Searching crystals that contain arsenic for a target minimum optical phonon frequency

Which of the 13 crystals that contain arsenic has a minimum optical phonon frequency of 45.9 cm⁻¹, within 2.0 cm⁻¹? To answer this, candidates were calculated one after another with PBE in GPAW. Earlier calculations provide the volume per atom of each candidate. These are collected in the following table.

| candidate | volume per atom (Å³) |
|---|---|
| AlInBiAs (R3m) | 31.2 |
| Mg2AsBr (R3m) | 29.9 |
| NbSiAs (P4/nmm) | 16.3 |
| BaCa2AsP (P4mm) | 36.7 |
| Al3Sb2As (Imm2) | 27.8 |
| AlGaBiAs (R3m) | 28.5 |
| Al4SbAsP2 (P-42m) | 23.7 |
| Ag2SnAs2S6 (P-3) | 24.4 |
| ZnGeAs2 (I-42d) | 23.5 |
| In3AsP2 (Imm2) | 27.3 |
| In3As2N (I-4m2) | 24.2 |
| Al2SbAs (R3m) | 26.7 |
| AlGaSbAs (Pmm2) | 26.8 |

Among crystals that contain arsenic, earlier results show that a larger volume per atom generally goes with a lower minimum optical phonon frequency. This trend guided the choice of candidates.

For the first candidate, Al3Sb2As, the calculation gave 66.4 cm⁻¹. The result lies above the target. The next candidate, AlInBiAs, has a larger volume per atom (31.2 Å³) and gave 37.9 cm⁻¹. A linear estimate based on the two latest results puts the target near a volume per atom of 30.2 Å³. The nearest remaining candidate is Mg2AsBr, with 29.9 Å³, which yielded 47.6 cm⁻¹. This crystal thus satisfies the target of 45.9 cm⁻¹ and concludes the search.